## Crystals of space group Cmmm that contain platinum screened by formation energy

Which of 8 crystals of space group Cmmm that contain platinum has a formation energy of -0.164 eV/atom, within 0.030 eV/atom? Candidates are calculated one by one with MACE-MPA-0 in MACE 0.3.16.

The mean nearest-neighbour distance of every candidate is known from earlier calculations and listed below.

| candidate | mean nearest-neighbour distance (Å) |
|---|---|
| Al4CoPtIr2 | 2.55 |
| BaPt3O6 | 2.09 |
| CaPt3O6 | 2.05 |
| FeCoPt2 | 2.68 |
| Al4CoPtRh2 | 2.55 |
| MgPt3O6 | 2.03 |
| ScNi4Pt | 2.47 |
| SrPt3O6 | 2.07 |

Among crystals of space group Cmmm that contain platinum, those with a larger mean nearest-neighbour distance mostly have a higher formation energy, according to earlier results. The choice follows that.

The first candidate is Al4CoPtRh2. Its formation energy comes out as -0.928 eV/atom. Below target, so FeCoPt2 is chosen for its larger mean nearest-neighbour distance of 2.68 Å. It yields -0.163 eV/atom. With this result, the crystal sought is identified.